The target is a lattice parameter c of 4.0368 Å for ZrTaPb2O6 (P4/mmm), within 0.0040 Å, and the variable to adjust is the pressure. Each run was a calculation with PBEsol in VASP 6.6.1. For this part of the report, the only settings that could be modelled were 0, 4, 8 and 12 GPa.

I started at 0 GPa, which gives 4.0904 Å. It is known that pressure usually shortens the lattice parameters. As the result up to this point was too high, this pointed towards 4 GPa, which gave 4.0629 Å. A linear estimate based on the last two runs gives about 7.8 GPa. The nearest available setting is 8 GPa, and there the result is 4.0377 Å. This lies close enough to the target of 4.0368 Å, and the search was therefore stopped after three runs.